## On the share of Pb replaced by Sn required for a given electronic permittivity of PbF2 (fluorite)

To find the share of Pb replaced by Sn at which PbF2 (fluorite) has an electronic permittivity of 3.40 (within 0.02), I ran a series of PBEsol calculations in Quantum ESPRESSO. No settings other than 0, 25, 50, 75 and 100 % can be used for the runs.

At 100 %, the calculation gives 3.88. Since the starting point was an extreme setting and the result was too high, the search can only move in one direction. The next candidate is 75 %, and it yields 3.75.

Drawing a straight line through the two most recent points puts the target near 8 %, so the next run is at 0 %, the closest setting available, and it yields 3.40. This meets the target within the tolerance. The search is complete after three runs.